# Finding the biaxial strain in the (0001) plane at which Al4In2SbN5 (P3m1) reaches a target in-plane stress

At what biaxial strain in the (0001) plane is the in-plane stress of Al4In2SbN5 (P3m1) 2.7 GPa, to within 0.6 GPa? We find out with rev-vdW-DF2 calculations in Quantum ESPRESSO 7.5. Runs are possible only at -2, -1, +1 and +2 %.

The first run, at +2 %, gives 5.6 GPa. With the value too high, the search turns to +1 %, because more stretching needs more tensile stress. The run gives 2.9 GPa. This meets the target of 2.7 GPa within the tolerance, and the search stops.